Single layers screened for a target ionisation energy

Which of 10 single layers has an ionisation energy of 10.6 eV, within 0.1 eV? To answer this, the ionisation energy is calculated with PBE in the unnamed code for one candidate after another. Earlier calculations give the band gap of each candidate, as listed below.

| candidate | band gap (eV) |
|---|---|
| HfTiSi2Te8 | 0.56 |
| PbSO3 | 3.55 |
| Bi2Sb2Te3SeS2 | 0.64 |
| Bi2Sb2Te2SeS3 | 0.42 |
| As2Se3 | 0.68 |
| As2S3 | 1.02 |
| WMoSe4 | 1.47 |
| As2Te3 | 0.58 |
| SiS2 | 3.44 |
| AlF3 | 8.39 |

Since earlier results for single layers mostly pair a larger band gap with a higher ionisation energy, the band gap of each candidate serves as a guide to its ionisation energy.

A first calculation for PbSO3 gives an ionisation energy of 5.7 eV.

Since the value is too low, the next choice is AlF3, with a larger band gap of 8.39 eV. The result is 10.6 eV.

With this result, the search for a crystal near 10.6 eV is complete.